Tuning the mean nearest-neighbour distance of BeBrCl (Pbam) by strain along [001] under uniaxial stress

Exercise: at which strain along [001] under uniaxial stress does the mean nearest-neighbour distance of BeBrCl (Pbam) reach 2.074 Å, within 0.001 Å? Calculations with r2SCAN+rVV10 in VASP 6.6.1 answer this. Runs are possible only at -3, -2, -1 and 0 %.

At 0 %, the first run gives 2.083 Å. The value is too high. We know that stretching a crystal usually moves its atoms apart, so -1 % is the setting to try, and it yields 2.080 Å. A straight line through the last two runs reaches the target at about -3.0 %. The nearest available setting is -3 %, which gives 2.074 Å. This matches 2.074 Å within the tolerance, which ends the search.